The density of RbN3 (P4/mmm) should come to 3.12 g/cm³, within 0.04 g/cm³. Calculations in GPAW 26.7.0 with r2SCAN show at which pressure this happens. Runs are possible only at 0, 4, 8 and 12 GPa.

At 0 GPa, the first result is 2.73 g/cm³. With the value too low, the search turns to 8 GPa, because pressure raises the density. The run gives 3.41 g/cm³. The linear estimate from the last two runs is about 4.6 GPa. We run at 4 GPa, the closest available setting, and get 3.13 g/cm³. The value falls within the tolerance. No further run is needed.